Using PBE in Quantum ESPRESSO, I look for the pressure at which SiO2 (P6_322) reaches a volume per atom of 14.183 Å³, within 0.100 Å³. Available settings: 0, 2, 4, 6 and 8 GPa. Calculations at other settings are not possible.

Starting at 0 GPa, I get 16.193 Å³.

Result so far: too high. It is known that pressure lowers the volume per atom, which points to 2 GPa. That run gives 15.347 Å³.

A straight line through the last two runs reaches the target at about 4.8 GPa. The nearest available setting is 4 GPa, which gives 14.699 Å³.

A linear estimate from the two latest runs gives about 5.6 GPa. The closest setting I can use is 6 GPa. It gives 14.206 Å³.

That is within the tolerance, so the search ends here.